At what pressure would the lattice parameter b of B3AsPN (Cm) reach 3.041 Å, within 0.003 Å? Calculations with r2SCAN in VASP were used to find out. Only a fixed set of settings was available for the simulations: 0, 2.5, 5 and 10 GPa.

At 0 GPa, the starting point, the result was 3.101 Å.

With the current value too high, the search drew on a basic fact: pressure usually shortens the lattice parameters. Following it, the next run was made at 5 GPa and gave 3.069 Å.

A linear estimate from the last two runs put the target near 9.4 GPa, so the run was made at 10 GPa, the closest setting available. It gave 3.041 Å.

This result fell within the tolerance, so no further runs were needed. In all, the search took three runs.

The following table gathers the runs described so far, from first to last.

```
pressure (GPa)  b (Å)
0               3.101
5               3.069
10              3.041
```